We look for the biaxial strain in the (111) plane at which Si3N4 (I-43d) has a mean nearest-neighbour distance of 1.749 Å. A result within 0.001 Å of this counts as a match. All runs use SevenNet-0 in SevenNet 0.13.0. The settings available to us are limited to -1.5, -1, -0.5 and 0 %, so the search has to stay within these values.

To start, we run the calculation at 0 %. It gives 1.755 Å.

The value so far is too high. We know that stretching a crystal usually moves its atoms apart, so the next setting should lie on the side this points to. We try -0.5 %, which gives 1.749 Å. This is close enough to the target of 1.749 Å, so the search ends after two runs.